Finding the share of Sb replaced by As that gives Ga2In4Sb3P3 (Cm) the lattice parameter a I want

Which share of Sb replaced by As brings the lattice parameter a of Ga2In4Sb3P3 (Cm) to 13.7885 Å, within 0.0200 Å, can be answered with PBEsol calculations in Quantum ESPRESSO, and that is what was done here. The calculations can only be done at 0, 33.3, 66.7 and 100 %, not at values in between.

Starting at 0 %, the calculation yields 14.0821 Å. The first run used the setting at the very end of the range, and its result was too high, so the search continued with the settings on the only side left, beginning with 33.3 %. It gave 13.9194 Å. Following a linear estimate based on the last two runs, the target lies near 60 %. The nearest available choice, 66.7 %, gives 13.7767 Å. This is close enough to the target of 13.7885 Å, and the search ends after three runs.